The question here is at which share of Pd replaced by Au the density of CaPd2Si2 (Fmmm) reaches 5.868 g/cm³, within 0.100 g/cm³. We answer it with PET-MAD-S 1.6 calculations in UPET 0.3.1. The available settings are limited to 0, 25, 50, 75 and 100 %.

Starting at 25 %, the result is 6.652 g/cm³.

That is too high, and a single run doesn't tell us which way to go, so a second run is made at 75 %. It gives 7.997 g/cm³.

We went in the wrong direction, so we turn around and calculate at 0 %. The result is 5.905 g/cm³.

That is within the tolerance, so the search ends here.